Tuning the strain along [0001] under uniaxial stress to reach a chosen volume per atom in Y2Te2O (P-6m2)

The goal is a volume per atom of 27.503 Å³ for Y2Te2O (P-6m2), within 0.040 Å³. We look for the strain along [0001] under uniaxial stress that gives it. The runs use r2SCAN in VASP 6.6.1. The catch is that runs exist for -2, -1, 0, +1 and +2 % and for nothing in between.

Start with 0 %. The value comes out at 27.792 Å³. The value came out too high. What we know is that stretching a crystal usually gives it more volume. So −1 % is the sensible next step. It gives 27.587 Å³.

The trend is right. We just need more of it, so we run at −2 %. That gives 27.389 Å³. We have bracketed 27.503 Å³ between −2 % and −1 %. There is no setting between these two. Neither result is close enough. The best we have is −1 %, at 27.587 Å³. Interpolating linearly, the target would sit at about −1.4 %.